The task is to find the biaxial strain in the (001) plane at which HfTa2C3 (Immm) has a density of 14.387 g/cm³, to within 0.010 g/cm³. I use PET-OMAD-S in UPET for the runs. Runs are possible at -1.5, -1, -0.5 and 0 %, and at no settings outside this list.

Starting at −0.5 %, I get 14.209 g/cm³. So far the result has been too low. Stretching a crystal usually lowers its density, which is why I chose −1 % for the next run. The result was 14.298 g/cm³. A straight line through the last two runs reaches the target at about −1.50 %. The nearest available setting is −1.5 %, which gives 14.390 g/cm³. This result is close enough to the target of 14.387 g/cm³, and I end the search after three runs.